Search log for Sn2TeSe (P4/mmm): which biaxial strain in the (100) plane gives a mean nearest-neighbour distance of 3.075 Å, with a tolerance of 0.001 Å? Each point is a PBEsol calculation in VASP. Only 0, +0.75, +1.5 and +2.25 % are available as settings for the runs.

The search starts at 0 %, which gives 3.063 Å. Current result is too low, and stretching a crystal usually moves its atoms apart. That points to +1.5 %, which comes out at 3.071 Å.

Fitting a straight line to the last pair of runs points to about +2.25 %. At +2.25 %, the nearest setting on offer, the result is 3.075 Å. This meets the tolerance. Search finished.